## Ti (hcp): adjusting pressure to reach a wanted c-axis product of resistivity and mean free path

The aim here is a c-axis product of resistivity and mean free path of 9.25 ×10⁻¹⁶ Ω m² for Ti (hcp), accurate to 0.05 ×10⁻¹⁶ Ω m², and the setting to vary is the pressure. All runs use PBEsol in VASP. The calculations are limited to a fixed set of settings, namely 0, 3, 6, 9 and 12 GPa, and no values in between are available.

The first run, at 0 GPa, gives 9.72 ×10⁻¹⁶ Ω m².

With the first run at one end of the range and its value too high, there is only one direction left to search. 3 GPa comes next and yields 9.45 ×10⁻¹⁶ Ω m².

If we draw a straight line through the last two points, it meets the target near 5.2 GPa. We take 6 GPa, the closest setting we have, and obtain 9.25 ×10⁻¹⁶ Ω m².

With this the target of 9.25 ×10⁻¹⁶ Ω m² is reached within the tolerance, and the search ends after three runs.